### Choice of a crystal among crystals that contain yttrium by formation energy

Of 11 crystals that contain yttrium, one is sought whose formation energy comes to -3.03 eV/atom, within 0.10 eV/atom. Each candidate is calculated in turn with PBE in VASP.

The mean atomic mass of the candidates, known in advance, is listed below.

```
candidate,structure,mean atomic mass (u)
YInN2,Imm2,57.9
Y2ScInO6,R3,43.4
LiY2ZnIn2,P-6m2,80.0
La2YAlO6,R-3,49.0
YAlGa2N4,Pm,38.9
BaYCu2O5,P4/mmm,48.1
YScIn2N4,C2/m,52.4
YAl2BSb4,P3m1,80.1
Y2Mn2AlB2,C2/c,48.0
Y4AsClO4,P2/m,53.0
Y3Ga8Ni3,Cm,71.5
```

The search is guided by a trend seen in earlier results for crystals that contain yttrium: where the mean atomic mass is higher, the formation energy is mostly higher as well. First comes La2YAlO6. Its formation energy is -3.34 eV/atom. This is too low, so the next candidate has a higher mean atomic mass: Y4AsClO4, at 53.0 u. It gives -3.01 eV/atom. This is the crystal that was looked for, and the search stops here.